The search described below seeks the strain along [100] under uniaxial stress at which ScAl3Ga4N8 (Pm) has a minimum direct gap of 2.69 eV, within 0.01 eV, with every run done with PBEsol in Quantum ESPRESSO. Runs are available at -3, -2, -1 and 0 % and at no other settings, which means the setting in question can only be one of these.

The first run, at 0 %, gives 2.72 eV.

The first run sat at one end of the available settings, and its value came out too high. That left settings on one side only, so the search moved to -2 %, which gave 2.64 eV.

A linear estimate from the last two results places the target near -0.8 %. The closest setting available is -1 %, where the value is 2.69 eV.

With 2.69 eV at -1 %, the target of 2.69 eV is met, after three runs in total.